Calculations with PET-OMAD-S in UPET determine the pressure at which the density of NbNiSi (half-Heusler) comes to 6.96 g/cm³, within 0.01 g/cm³. Runs are available only at 0, 1.5, 3, 4.5 and 6 GPa.

At 0 GPa, the first result is 6.75 g/cm³.

So far the value was too low. The next setting, 3 GPa, lies on the side indicated by the fact that pressure raises the density. Its result was 6.86 g/cm³.

A linear estimate from the last two results puts the target near 5.7 GPa. The closest setting is 6 GPa, which gives 6.96 g/cm³.

The target of 6.96 g/cm³ is met within the tolerance, and the search is complete.